ScInN2 (R3m): setting the density through the choice of pressure

Which pressure brings the density of ScInN2 (R3m) to 5.254 g/cm³, within 0.020 g/cm³? Calculations with PET-MAD-S 1.6 in UPET 0.3.1 can answer this. Please keep in mind that only 0, 2.5, 5 and 10 GPa can be computed. Intermediate settings are not accessible.

At 10 GPa, the calculation gives 5.511 g/cm³.

At this point the result is too high. It is known that pressure raises the density, so the search moves to 2.5 GPa. This gives 5.261 g/cm³. With the result inside the tolerance, the search stops at this point.